I sought the biaxial strain in the (0001) plane at which the minimum direct gap of SiO2 (P6_222) comes to 7.487 eV with a tolerance of 0.008 eV, running HSE06@PBE calculations in GPAW at several settings. I did not relax the structures with the method used for the properties but beforehand, with PBEsol. The available data are limited to the settings -3, -2, -1 and 0 %.

At -1 %, the starting point, the result is 7.600 eV.

Being above the target, this result calls for a second run to establish the direction. At -3 % I obtain 7.487 eV. The result falls within the tolerance, and two runs were enough to reach it.